Among 11 crystals that contain fluorine, one with a longitudinal speed of sound of 5.997 km/s, within 0.070 km/s, was searched for by calculating candidates one by one with LDA in SIESTA. Earlier calculations provide the volume per atom for every candidate, as given below.

| candidate | volume per atom (Å³) |
|---|---|
| MgCd2F6 (P-3m1) | 11.615 |
| Cs2CdPbF6 (Fm-3m) | 18.893 |
| KMgF3 (cubic perovskite) | 11.990 |
| BaF2 (fluorite) | 18.597 |
| BaSr3F8 (Pm-3m) | 16.050 |
| KCoF3 (cubic perovskite) | 12.404 |
| Ba3SrF8 (Pm-3m) | 17.654 |
| MgAgF3 (cubic perovskite) | 11.284 |
| RbMgF3 (cubic perovskite) | 12.623 |
| ZnCd2F6 (P-3m1) | 11.643 |
| ZnTlF3 (cubic perovskite) | 13.243 |

In earlier results for crystals that contain fluorine, those with a larger volume per atom were mostly found to have a lower longitudinal speed of sound, and the candidates were selected accordingly.

1. With KMgF3 as the first candidate, the longitudinal speed of sound is 7.034 km/s.
2. Being too high, the value calls for a larger volume per atom. For BaSr3F8, with 16.050 Å³, the result is 5.291 km/s.
3. Next, ZnTlF3 was chosen for its smaller volume per atom of 13.243 Å³, since the previous value was too low. It yields 4.262 km/s.
4. For ZnTlF3, the value departs from the target despite the rule of thumb, showing that the volume per atom is not all that matters. We proceeded with the search. With the value below the target, we turned to KCoF3, whose volume per atom is smaller at 12.404 Å³, giving 5.970 km/s.

No other candidates were needed, because this crystal meets the target of 5.997 km/s within the tolerance.